Here, 13 crystals that contain indium are candidates, and the task is to find one whose band gap is 0.472 eV, within 0.100 eV. Band gap is calculated for each in turn with LAK in VASP 6.6.1. The crystal structures had been relaxed with r2SCAN before these calculations. Below, the known mean atomic mass is given for each candidate.

```
candidate      structure  mean atomic mass (u)
LuInPt             P-62m                   162
Ba3In2O6          I4/mmm                    67
InSnPS6               R3                    51
InCu3Au3Sn5         P3m1                   124
In4BiSbP2             Pm                   106
InNi3Au3Sn          Pmm2                   125
Sc2Ga3InN6            R3                    41
K3InCl6            Fm-3m                    44
ScAlIn2N4            I-4                    45
InAs         zinc blende                    95
In4As2PN             R3m                    82
GaInAs2             P3m1                    84
InH2F             P4/mmm                    34
```

The choice is guided by earlier results for crystals that contain indium: those with a higher mean atomic mass mostly have a smaller band gap.

For the first candidate, Sc2Ga3InN6, the result is 2.575 eV.

Too high. Next comes InAs, whose mean atomic mass is higher at 95 u, and it gives 0.543 eV.

Here the result falls within the tolerance, identifying this crystal as the one looked for.